# Search for the biaxial strain in the (001) plane that yields a target volume per atom in Hf2NiPtGe2 (P-4m2)

The biaxial strain in the (001) plane at which the volume per atom of Hf2NiPtGe2 (P-4m2) reaches 18.37 Å³, within 0.03 Å³, is determined from PBE calculations performed with VASP. The search was confined to the discrete settings -1, 0, +1 and +2 %.

The search is started at 0 %, where 18.20 Å³ is obtained. The value obtained so far was too low. Since stretching a crystal usually gives it more volume, the search was moved to +2 %, where 18.58 Å³ was obtained. Linear estimation based on the last two runs gives a setting of about +0.9 %. The run at +1 %, the closest available, results in 18.39 Å³. The search is concluded at +1 %, where 18.39 Å³ meets the target. Three runs were performed in total.